At which thickness of a film with (111) faces does Mg2Ge (antifluorite) have a mean nearest-neighbour distance of 2.7182 Å, within 0.0005 Å? This is determined with rSCAN calculations in VASP. Calculations can be set up at 3.7, 7.4, 11.1 and 14.8 Å and at no other settings.

A first calculation at 7.4 Å yields 2.7169 Å. Below target, direction unknown. Next run at 14.8 Å: 2.7269 Å. The target lies between the results at 7.4 Å and 14.8 Å. The next run, at 11.1 Å, gives 2.7182 Å. This is close enough to 2.7182 Å. The search is complete.